### Target Poisson's ratio of AlGa3In4N8 (Pm): search over share of In replaced by Y

The Poisson's ratio of AlGa3In4N8 (Pm) is to reach 0.3165, within 0.0030, by choice of the share of In replaced by Y. Runs use PET-MAD-S 1.6+D3(BJ) in UPET. The available settings are limited to 25, 50, 75 and 100 %.

First run at 100 %: 0.3718. Because the first run, at the end of the range, already came out too high, the search moves to the remaining side and continues with 50 %: 0.3344. Taking the last two runs as a straight line, the target falls at about 26 %. The closest setting available, 25 %, yields 0.3182. This is within the tolerance. The search is complete after three runs.